## Finding a suitable mean nearest-neighbour distance among crystals with the wurtzite structure

Here the question is which of 8 crystals with the wurtzite structure reaches a mean nearest-neighbour distance of 2.458 Å, within 0.010 Å. The candidates are calculated with MS2 in GPAW 26.7.0, one at a time. The table below gives the known mean atomic mass of each candidate.

\begin{tabular}{lr}
\hline
candidate & mean atomic mass (u) \\
\hline
LiI & 66.9 \\
AlAs & 51.0 \\
ZnS & 48.7 \\
GaP & 50.3 \\
GaSb & 95.7 \\
GaAs & 72.3 \\
LiCl & 21.2 \\
GaN & 41.9 \\
\hline
\end{tabular}

In earlier results for crystals with the wurtzite structure, the mean atomic mass and the mean nearest-neighbour distance have mostly risen together, so that a higher mean atomic mass usually means a larger mean nearest-neighbour distance. We follow this pattern when choosing the next candidate.

First we calculate LiCl and obtain 2.358 Å. Below the target: a higher mean atomic mass is needed, and GaN, at 41.9 u, gives 1.972 Å. The rule of thumb does not hold for GaN, whose result lies further from the target. Clearly more than the mean atomic mass counts here, and we continue. As the value falls short of the target, a crystal with a higher mean atomic mass is chosen next. This is GaSb, at 95.7 u, and the result is 2.641 Å. A straight line through the last two results puts the target at a mean atomic mass of about 81.0 u. Of the remaining candidates, GaAs comes nearest, with 72.3 u, and gives 2.459 Å. Since the result lies within the tolerance of the target, this is the crystal we were searching for.